**Selecting among crystals of three elements by bulk modulus**

Which of 12 crystals of three elements has a bulk modulus of 90 GPa, within 2 GPa? The bulk modulus is calculated for one candidate at a time with LDA in CP2K. The table below lists the mean nearest-neighbour distance of each candidate, as known from earlier calculations.

```
candidate,structure,mean nearest-neighbour distance (Å)
Pb7TeSe6,C2/m,3.0062
GePb2Se3,P-3m1,2.8921
Ca4TeSe3,Pm-3m,2.9663
Ca4Te3Se,Pm-3m,3.0690
Cs4TiSe4,P-43m,2.8943
In4Se3S,P3m1,2.5972
Ga3SbP2,P3m1,2.3800
Cs2SnI6,Fm-3m,3.1163
Ge2Se3S,P3m1,2.4990
Si6GeSn5,Cm,2.4375
InBP2,R3m,2.1051
Hg5Se2S3,I-4m2,2.5602
```

Among crystals of three elements, a larger mean nearest-neighbour distance has in earlier results mostly gone together with a lower bulk modulus. The search draws on this tendency. We begin with Pb7TeSe6, which gives 57 GPa. The value lies below the target. A smaller mean nearest-neighbour distance is called for, and Ge2Se3S, at 2.4990 Å, gives 41 GPa. For Ge2Se3S, the value moved the wrong way. So the mean nearest-neighbour distance does not decide the matter alone. The search proceeds. The next candidate, InBP2, has a smaller mean nearest-neighbour distance of 2.1051 Å, since the last result was too low. It gives 91 GPa. The result falls within the tolerance around the target. This crystal is therefore the one looked for, found after three runs.